At which biaxial strain in the (100) plane does the density of YScInN3 (I4mm) come to 6.130 g/cm³, within 0.020 g/cm³? This was determined from MACE-MPA-0 calculations in MACE. The available settings are limited to -3, -2, -1 and 0 %.

At 0 %, a value of 6.079 g/cm³ is obtained. The value so far is too low. Since stretching a crystal usually lowers its density, the next run uses −1 %, which gives 6.170 g/cm³. Neither −1 % nor 0 % gives a result within tolerance, although the target of 6.130 g/cm³ lies between them and no setting exists in between. The nearer of the two is −1 %, at 6.170 g/cm³. Interpolating linearly, the target would be reached at about −0.6 %.